Target: a mean nearest-neighbour distance of 2.59 Å (tolerance 0.01 Å) for Zn3HgSe4 (Cm), to be reached by adjusting the share of Se replaced by Te. Method PET-MAD-S 1.6, code UPET. Calculations are limited to 0, 25, 50, 75 and 100 %.

The first run, at 25 %, gives 2.51 Å. Too low. To find the direction, a second run follows at 75 %, giving 2.59 Å. That meets the target of 2.59 Å. Search complete.